The search determines the pressure at which the volume per atom of Ta3Ru5W2 (P2/m) reaches 15.193 Å³ to within 0.040 Å³, using PET-OMat-S calculations in UPET 0.3.1. The runs are restricted to 0, 4, 8, 12 and 16 GPa.

Initially, at 0 GPa, the value is 15.642 Å³.
The result is too high, and because pressure lowers the volume per atom, the correction points toward 4 GPa. The run there gives 15.411 Å³.
A linear estimate places the target at about 7.8 GPa. The run at the nearest setting, 8 GPa, yields 15.197 Å³.
With 15.197 Å³ at 8 GPa, the target of 15.193 Å³ is met in three runs.